We search 13 crystals that contain tellurium for a density of 4.99 g/cm³, within 0.10 g/cm³. Each candidate is calculated in turn with SevenNet-l3i5+D3(BJ) in SevenNet 0.13.0. We already know the mean atomic mass of every candidate. The values are listed here.

| candidate | mean atomic mass (u) |
|---|---|
| GaAgTeSe (I2_12_12_1) | 96.04 |
| Zn3Cd2Te5 (R3m) | 105.90 |
| Mg3BeTe4 (P-43m) | 74.04 |
| Bi5SbTe9 (Cm) | 154.34 |
| Bi4Te4SO (P2/m) | 139.44 |
| BiSb3Te3Se3 (Cm) | 119.40 |
| ZnHgTeSe (R3m) | 118.14 |
| BiSbTe3 (R3m) | 142.71 |
| AlInCu2Te4 (I-4) | 97.41 |
| SrTe (rock salt) | 107.61 |
| Zn5TeSe2S2 (I-4m2) | 67.66 |
| La2TeO2 (I4/mmm) | 87.48 |
| Zn3PbTe4 (P3m1) | 114.22 |

The choice follows a trend seen in earlier results for crystals that contain tellurium. Those with a higher mean atomic mass mostly have a higher density.

The first candidate is Zn3Cd2Te5. Its density comes out at 5.71 g/cm³. The value exceeds the target. A lower mean atomic mass is called for. La2TeO2 has 87.48 u and gives 6.68 g/cm³. The calculation for La2TeO2 moved away from the target. So the rule based on the mean atomic mass does not always hold. The search proceeds. Since the result is too high, Zn5TeSe2S2 comes next. Its mean atomic mass of 67.66 u is lower. The calculation gives 5.01 g/cm³. This meets the target of 4.99 g/cm³, so the search ends here.